Finding the pressure that gives VPb2Se2ClO8 (P2_1) a chosen mean nearest-neighbour distance

We want the pressure at which VPb2Se2ClO8 (P2_1) has a mean nearest-neighbour distance of 1.9268 Å, give or take 0.0002 Å, and find it with PET-OMat-S in UPET 0.3.1. We can run calculations at 0, 2, 4 and 6 GPa and at no other settings.

A first calculation at 4 GPa yields 1.9220 Å. The value so far is too low. Since pressure usually brings the atoms closer together, the next run moves to 0 GPa, which gives 1.9274 Å. Between 0 GPa and 4 GPa the result crosses the target, so we run at 2 GPa, which sits between the two. This yields 1.9268 Å. That is within the tolerance, and the search is complete.

For reference, all runs are set out here in chronological order.

| pressure (GPa) | mean nearest-neighbour distance (Å) |
|---|---|
| 4 | 1.9220 |
| 0 | 1.9274 |
| 2 | 1.9268 |